The task is to find the biaxial strain in its plane at which WMoSe4 (single layer) has an ionisation energy of 5.207 eV. A result within 0.010 eV counts. We use PBE in PySCF. Before these calculations, each structure was relaxed with PBEsol. Runs are possible at -2.4, -1.2, 0, +1.2 and +2.4 %, and at no other setting.

The first run is at −1.2 %. It gives 5.146 eV. The result lies below the target. One run gives no direction, so we test −2.4 %. That gives 5.097 eV.

A linear estimate gives about +0.3 %. We pick 0 %, the closest available setting. The run gives 5.202 eV. That is within the tolerance, so the search ends.